To find a crystal with a change in volume per atom of −1.68 %, within 0.10 %, among 15 point defects in crystals that contain selenium, the candidates are calculated successively with r2SCAN+rVV10 in the unnamed plane-wave code.

The candidates, together with their distances to the site's neighbours from earlier calculations, are listed below.

```
candidate     crystal structure                      defect  mean distance to neighbours (Å)
Cd2TeSe                   P-4m2  In-doped, cell of 32 atoms                            2.803
Ge4TeSeS2                    Pm  Bi-doped, cell of 32 atoms                            2.790
WMoTe2Se2                  P3m1  Bi-doped, cell of 48 atoms                            2.852
NbWSe4                    P-6m2  Cr-doped, cell of 24 atoms                            2.525
WMo3Te7Se                  P3m1  Cl-doped, cell of 48 atoms                            2.498
Ag2HgSiSe2S2                 C2   O-doped, cell of 32 atoms                            1.594
Mo2TeSeS2                  P3m1  Al-doped, cell of 36 atoms                            2.477
AlGaCu2Se4                  I-4  Sb-doped, cell of 32 atoms                            2.536
WSe2                   P6_3/mmc  As-doped, cell of 24 atoms                            2.517
MgCdSe2                    P3m1   I-doped, cell of 36 atoms                            2.991
Pb3TeSeS                   P3m1  Ga-doped, cell of 24 atoms                            2.874
HfCu2Se3                   C2/m  Cl-doped, cell of 24 atoms                            2.854
Bi3Se4                     R-3m   I-doped, cell of 28 atoms                            3.273
TaMoSe4                   P-6m2   I-doped, cell of 24 atoms                            2.756
ZnSe                   wurtzite   B-doped, cell of 36 atoms                            2.153
```

Among point defects in crystals that contain selenium, a larger distance to the site's neighbours has in earlier results mostly gone together with a larger change in volume per atom. The search draws on this tendency. The first candidate is O-doped Ag2HgSiSe2S2, for which the change in volume per atom comes out as −2.55 %. Being too low, this value points to a crystal with a larger distance to the site's neighbours. B-doped ZnSe, with 2.153 Å, is calculated next and gives −1.60 %. This crystal thus satisfies the criterion, and the search ends here.